# Screening crystals that contain tantalum for a wanted density of states near the Fermi level

The aim is to find which of 11 crystals that contain tantalum has a density of states near the Fermi level of 0.73 states/eV per atom, within 0.02 states/eV per atom. The density of states near the Fermi level is calculated for one candidate at a time with LDA in VASP 6.6.1.

Each candidate's mean atomic mass is known in advance and is given in the following table.

```
candidate  structure  mean atomic mass (u)
HfTaNbC3        P3m1                    81
ScTa2Fe       P4/mmm                   116
TaSi3C4         P3m1                    39
HfTaNb2N4       Pmm2                    75
TaSiP         P4/nmm                    80
TaPtS4          P2/m                    84
TaWN2           P3m1                    98
ZrHfTaN3        P3m1                    82
TiTaNbMo3       Cmm2                   102
TaCoRhRu        Pmmm                   111
TaWMoP3         P3m1                    92
```

Earlier results for crystals that contain tantalum show that those with a higher mean atomic mass mostly have a higher density of states near the Fermi level. This was used to guide the choice of the next candidate.

Starting with TaSiP, the calculated density of states near the Fermi level is 0.23 states/eV per atom. This is too low, so a crystal with a higher mean atomic mass is next: TaCoRhRu, whose mean atomic mass is 111 u. It gives 0.89 states/eV per atom. From a straight line through the last two results, the target should lie at a mean atomic mass of about 103 u. TiTaNbMo3, at 102 u, is the nearest of those left and gives 0.89 states/eV per atom. Since the value is too high, the next candidate is TaWMoP3, with a lower mean atomic mass of 92 u. Its result is 0.44 states/eV per atom. A straight line through the last two results suggests a mean atomic mass near 98 u. Of those remaining, TaWN2 (98 u) is closest, and it gives 0.74 states/eV per atom. The search stopped here, since this crystal gives the required value within the tolerance.